### Finding the biaxial strain in the (110) plane that gives Ta (bcc) a chosen mean nearest-neighbour distance

For Ta (bcc), I searched for the biaxial strain in the (110) plane that gives a mean nearest-neighbour distance of 2.8475 Å within 0.0020 Å, using calculations with spline MEAM in LAMMPS. The settings available to me were 0, +1.5, +3 and +4.5 %, and no others.

For a starting point I chose 0 %. This gave 2.8782 Å. I began with the extreme setting, but the value it gave was too high. All remaining settings lay on one side of it. With +1.5 % I obtained 2.8617 Å. A straight line through the last two runs reaches the target at about +2.8 %. The nearest setting I could use was +3 %, and it gave 2.8472 Å. That is close enough to the target of 2.8475 Å, and the search ended after three runs.